At which strain along [11-20] under uniaxial stress does the uniaxial stress of CdCN2 (R-3m) reach 0.47 GPa, within 0.10 GPa? We answer this with PET-OMat-S calculations in UPET 0.3.1. The choice is limited to -1.5, -0.75, +0.75 and +1.5 %, the only settings at which runs can be made.

A first run at -1.5 % gives -1.27 GPa.
The value is too low. Since more stretching needs more tensile stress, the next setting to try is -0.75 %, which gives -0.65 GPa.
From the last two runs, a linear estimate puts the target at about +0.60 %. At +0.75 %, the nearest available setting, the result is 0.51 GPa.
The result is within the tolerance, so no more runs are needed. The search took three runs.

For reference, the table gives every run in the order in which it was done.

```
strain (%)  uniaxial stress (GPa)
-1.5                        -1.27
-0.75                       -0.65
0.75                         0.51
```